Target: a band gap of 3.98 eV for Si3N4 (P6_3/m), within 0.10 eV. The setting varied is share of Si replaced by Ge, and each run is carried out with HSE06 in the unnamed plane-wave code. The geometries used here were obtained from an earlier relaxation with PBEsol. Only the settings 0, 16.7, 50, 83.3 and 100 % are available for runs in this workflow.

We start at 0 %, which gives 5.76 eV. The first run used a setting at the end of the available range, and its result was too high. Only settings on one side therefore remain, and the next to try is 50 %, which gives 4.83 eV. A straight line through the last two runs reaches the target at about 96 %. The nearest available setting is 100 %, which gives 3.64 eV. A linear estimate from the last two results puts the target at roughly 86 %, so the next run is at 83.3 %. It gives 4.04 eV. With this value inside the tolerance, the workflow finishes.